Among 9 crystals that contain indium, we look for a longitudinal speed of sound of 4.780 km/s, within 0.100 km/s. Calculations with LAK in VASP handle one candidate at a time. Previous work has computed the volume per atom for each candidate. The table collects these values.

```
candidate	volume per atom (Å³)
InP (zinc blende)	26.688
InP (wurtzite)	26.732
InAs (zinc blende)	29.990
Al2InAsP2 (P3m1)	23.552
Sc3InN4 (Pm-3m)	12.034
ScInN2 (P4/mmm)	12.354
AlInAs2 (P-4m2)	26.513
InN (rock salt)	13.039
ScIn3N4 (Pm-3m)	12.719
```

Past calculations on crystals that contain indium point to a trend. A larger volume per atom mostly comes with a lower longitudinal speed of sound. This guides the choice of candidates. We start with Al2InAsP2. The calculation gives 6.176 km/s. That is too high, so the next candidate should have a larger volume per atom. The choice is InAs, whose volume per atom is 29.990 Å³. It gives 4.084 km/s. A linear estimate from the last two results points to a volume per atom near 27.848 Å³. The closest remaining candidate is InP (wurtzite), with 26.732 Å³. Its result is 4.811 km/s. This crystal is the one the search was looking for.